For SiGe (Cm), the transverse strain depends on the strain along [100] under uniaxial stress. Using PBEsol in CP2K, we search for the strain along [100] under uniaxial stress that gives −0.6 %, within 0.1 %. Consider only -3, -1.5, +1.5 and +3 %, since runs at any other setting are not possible here.

We begin at −3 % and obtain 0.7 %. The current result is too high. It is known that a crystal that is stretched in one direction usually shrinks across it. The search therefore moves to −1.5 %, which gives 0.3 %. Drawing a straight line through the last two results puts the target near +1.9 %. The closest setting available is +1.5 %. It gives −0.3 %. A straight line through the last two runs reaches the target at about +3.0 %. The nearest available setting is +3 %, which gives −0.6 %. Result: +3 %, with −0.6 %, which is within tolerance of the target −0.6 %.